## Searching crystals of space group I4mm that contain phosphorus for a specified density

Among 14 crystals of space group I4mm that contain phosphorus, one with a density of 5.09 g/cm³ to within 0.20 g/cm³ is sought. Candidates are calculated one after another, using PET-OMat-S in UPET. Known values of the mean atomic mass are available for all candidates and are given in the following table.

| candidate | mean atomic mass (u) |
|---|---|
| Li3Be4AgP4 | 24.1 |
| Hf4Si4P2ICl | 87.5 |
| Ca3VPO7 | 26.2 |
| Li4Fe4SbAsP2 | 42.5 |
| BaFe2AsP | 71.0 |
| GaIn4As4P | 86.0 |
| AlIn2SbP2 | 73.4 |
| SrAg2BiP | 108.7 |
| Ti2V2Si4As3P | 47.1 |
| SrPd2BiP | 108.1 |
| Sr4Sn2BiSbP4 | 86.9 |
| Nb2V2Si4As3P | 54.6 |
| CsRbTi4P2C2 | 49.6 |
| CaFe2AsP | 51.5 |

The selection relies on a trend seen in earlier results for crystals of space group I4mm that contain phosphorus: a higher mean atomic mass mostly accompanies a higher density.

The first calculation, for Li3Be4AgP4, gives 2.98 g/cm³. Since the value falls short of the target, the search moves to a higher mean atomic mass and takes Nb2V2Si4As3P (54.6 u). Its result is 5.97 g/cm³. A straight line through the last two results places the target at a mean atomic mass of about 45.6 u. Of the remaining candidates, Ti2V2Si4As3P comes closest, at 47.1 u, and gives 5.24 g/cm³. The value is within the tolerance of the target, so this is the crystal that was looked for, and three runs were needed.